Matching a set value of formation energy in a screen of crystals of space group Cm

The aim was to identify, among 13 crystals of space group Cm, a crystal whose formation energy equals -0.582 eV/atom to within 0.080 eV/atom. Calculations at the PBEsol level were run with Quantum ESPRESSO 7.5 for one candidate at a time.

From earlier calculations, the following values of mean nearest-neighbour distance are available for the candidates.

| candidate | mean nearest-neighbour distance (Å) |
|---|---|
| Al6As2PN3 | 2.04 |
| HfIn2GeO7 | 1.89 |
| HfCdO3 | 2.10 |
| Ta3Nb3CN5 | 2.18 |
| ZnCd3Se4 | 2.54 |
| Ta2Nb2N5 | 2.10 |
| La2Al6AuPt | 2.62 |
| AlGa2InPN3 | 2.02 |
| In4BiSbP2 | 2.63 |
| Zn4TeSe3 | 2.46 |
| Ti2SnPb3O9 | 2.02 |
| ZnHg3Se2S2 | 2.47 |
| Hg5PbSe3S3 | 2.59 |

In earlier results for crystals of space group Cm, candidates with a larger mean nearest-neighbour distance mostly showed a higher formation energy as well. The search is directed accordingly. The calculations began with HfIn2GeO7, whose formation energy came out as -2.152 eV/atom. The value falls short of the target. Accordingly, Zn4TeSe3, whose mean nearest-neighbour distance is larger at 2.46 Å, was calculated next and yielded -0.572 eV/atom. The target of -0.582 eV/atom is thus met within the tolerance, and the search is concluded after two runs.